The task: find among 10 crystals of space group C2 one whose minimum direct gap is 4.107 eV, within 0.200 eV. I worked through the candidates one at a time with LDA in CP2K.

Earlier calculations already give the mean nearest-neighbour distance of each candidate, and I have collected them in the table below.

| candidate | mean nearest-neighbour distance (Å) |
|---|---|
| Si5Ge7 | 2.388 |
| Al4N3F3 | 1.856 |
| GeO2 | 1.718 |
| B3AsO6 | 1.408 |
| Si2CO6 | 1.478 |
| SnC3O8 | 1.416 |
| Ge2CO6 | 1.530 |
| SnO2 | 1.911 |
| CO2 | 1.378 |
| SiO2 | 1.609 |

For crystals of space group C2, earlier results show a clear tendency: a larger mean nearest-neighbour distance mostly comes with a smaller minimum direct gap. I let this guide the choice. The search opens with Si5Ge7, whose minimum direct gap turns out to be 0.966 eV. The value is too low, so the next candidate has a smaller mean nearest-neighbour distance: SnO2, at 1.911 Å, giving 2.573 eV. Fitting a straight line to the last two results suggests a mean nearest-neighbour distance of about 1.456 Å. The nearest remaining candidate, Si2CO6 with 1.478 Å, gives 7.375 eV. By a straight line through the last two points, the target should lie at a mean nearest-neighbour distance near 1.773 Å. I chose GeO2 (1.718 Å) and got 4.146 eV. This is the crystal I was looking for, and the search ends after four runs.